Using CP2K 2026.2 with optB88-vdW, we search for the strain along [010] under uniaxial stress at which the effective electron mass of BaTeF6 (Fdd2) equals 3.50 mₑ, allowing 0.03 mₑ. All structures had been relaxed with r2SCAN before these calculations. Runs can be performed at -2, -1, 0 and +1 %, but not at any intermediate setting.

A first run at +1 % gives 3.83 mₑ. A value that is too high at an end setting leaves only one direction open. Moving that way, we try -1 % next and find 3.50 mₑ. This matches the target of 3.50 mₑ within the tolerance, so the search ends.